Determination of the share of Cl replaced by I that gives KCl (rock salt) a prescribed volume per atom

For KCl (rock salt), the share of Cl replaced by I is sought at which the volume per atom equals 36.0 Å³, within 0.7 Å³. Calculations with AM05, carried out in SIESTA 5.4.2, provide the answer. Only the settings 0, 25, 50, 75 and 100 % are accessible to calculation.

A first calculation at 0 % yields 32.2 Å³. The next run uses 50 % and gives 39.7 Å³. It was chosen because the first run, at a setting at one end of the range, had given a value that was too low, which left only settings on one side.

Drawing a straight line through the two most recent results, one expects the target at roughly 25 %. At 25 %, the nearest setting to this, the value is 36.3 Å³. This result agrees with the target of 36.0 Å³ within the tolerance, and the search ends after three runs.